The goal is the biaxial strain in the (100) plane at which Ta3V2CrC6 (C2/m) has a mean nearest-neighbour distance of 2.1515 Å, to within 0.0009 Å. Each run uses PET-OMat-S in UPET. The choice of setting is limited to 0, +0.8, +1.6 and +2.4 %.

The first setting tried is 0 %. It yields 2.1416 Å. So far the result is too low. We know that stretching a crystal usually moves its atoms apart. That points to +0.8 %, which gives 2.1496 Å. The value moved toward the target but did not reach it. A run further on, at +2.4 %, gives 2.1585 Å. Of the runs at +0.8 % and +2.4 %, one is above the target and one below. The next run, at +1.6 %, between the two, gives 2.1543 Å. No setting meets the target of 2.1515 Å. The neighbouring settings +0.8 % and +1.6 % bracket it, but neither result is within the tolerance. The closer one is +0.8 %, with 2.1496 Å. A straight line between the two results reaches 2.1515 Å at about +1.12 %.